This section searches 13 crystals that contain nickel for a crystal with a density of 6.317 g/cm³, to within 0.200 g/cm³. Each candidate in turn is calculated in SIESTA with WC. For every candidate the mean atomic mass is known in advance. The values are given below.

```
candidate    structure  mean atomic mass (u)
In4NiAu         P4/mmm                 119.2
TiAlNi2        Heusler                  48.1
Ni3PdSi2Sn2         Pm                  72.0
NiGe              Pnma                  65.7
Ni4Pd3SiGe4       I4mm                  72.7
Al2CoNi           P2_1                  42.9
Ni2AuSn          F-43m                 108.3
TiNi2PtSi4          Pm                  59.1
FeNi              P2/m                  57.3
FeNi           WC type                  57.3
NiRuGe2         P4/mmm                  76.3
MnTlNi2        Heusler                  94.2
ZnNi              R-3m                  62.0
```

Within crystals that contain nickel, earlier results show the density mostly rising as the mean atomic mass does, so that a higher mean atomic mass points to a higher density. This guides the selection. Calculated first, In4NiAu has a density of 9.190 g/cm³. With the last value too high, NiRuGe2 is taken next, as its mean atomic mass (76.3 u) is lower. The calculation yields 9.556 g/cm³. Against expectation, the calculation for NiRuGe2 leads away from the target. Since the mean atomic mass does not account for everything, more candidates have to be tried. Since the value exceeds the target, the search moves to Al2CoNi, whose mean atomic mass of 42.9 u is lower. Its result is 5.929 g/cm³. According to a straight line through the two most recent results, the target corresponds to a mean atomic mass of about 46.5 u. Of the crystals not yet calculated, TiAlNi2, with 48.1 u, lies nearest, and it gives 6.399 g/cm³. Since this falls within the tolerance, the search is complete and this crystal is the answer.